The aim is to find, among 11 crystals of space group P4/mmm, a crystal whose density is 8.85 g/cm³ within 0.20 g/cm³. We use CHGNet 0.3.0 in the chgnet package and calculate one candidate at a time.

For guidance, the table below gives the known mean atomic mass of each candidate.

```
candidate  mean atomic mass (u)
V2FeRu                       65
Zr2CN                        52
La2LuAlO6                    58
MnFe                         55
DyIn5Rh                     120
FeRuBi2O6                    67
SrCdO2                       58
Ti2MnFe                      52
CuAu                        130
Ca2NbVO6                     32
NiRu                         80
```

Among crystals of space group P4/mmm, a higher mean atomic mass has in earlier results mostly gone with a higher density, and we use this to pick the next candidate.

First we calculate Ti2MnFe and obtain 6.54 g/cm³.

We need a higher value, so we choose NiRu with its higher mean atomic mass of 80 u. It gives 10.76 g/cm³.

A linear estimate from the last two results places the target near a mean atomic mass of 67 u. The closest remaining candidate is FeRuBi2O6, with 67 u. It gives 8.86 g/cm³.

The search ends here, since this crystal is the one sought.